The question is at which biaxial strain in the (0001) plane the volume per atom of WS2 (P6_3/mmc) reaches 18.4 Å³, within 0.1 Å³. Calculations with optB86b-vdW in VASP 6.6.1 answer it. Calculations are available only at -2.4, -1.2, 0, +1.2 and +2.4 %.

The first run is at 0 %. It gives 18.0 Å³.
The current value is too low. From physics, stretching a crystal usually gives it more volume. The search therefore moves to +1.2 %. This run gives 18.3 Å³.
The result lies within the tolerance. The search took two runs in total.